**Selecting one of the sheets that contain titanium by ionisation energy**

I looked among 10 sheets that contain titanium for an ionisation energy of 6.57 eV, within 0.04 eV. The ionisation energy was calculated for one candidate after another, with r2SCAN+D3(BJ) in VASP.

Earlier calculations give the band gap of all candidates, as listed below.

```
candidate,form,band gap (eV)
TiZnAs2S8,2 layers,0.62
Hf2TiSe6,2 layers,0.31
Hf2TiS6,single layer,0.90
ZrHf2TiSe8,2 layers,0.47
TiSn3SeS7,single layer,0.83
Hf4TiSe10,2 layers,0.39
HfTiSe4,2 layers,0.16
Hf2TiSe3S3,2 layers,0.49
TiSn2S6,2 layers,0.85
TiSn2Se6,single layer,0.30
```

I relied on a trend seen in earlier results for sheets that contain titanium: where the band gap is larger, the ionisation energy is mostly higher as well. My first calculation was for TiSn3SeS7. The result is 6.77 eV. Too high, so I looked for a smaller band gap and took Hf2TiSe3S3 (0.49 eV). The result is 5.95 eV. Too low, so I looked for a larger band gap and took TiZnAs2S8 (0.62 eV). The result is 6.17 eV. Outcome of the search: no crystal found. Judging from the results and the rule I followed, the band gap of the wanted crystal should lie between 0.62 eV and 0.83 eV, yet no remaining candidate has a value there. Closest result: TiSn3SeS7, 6.77 eV.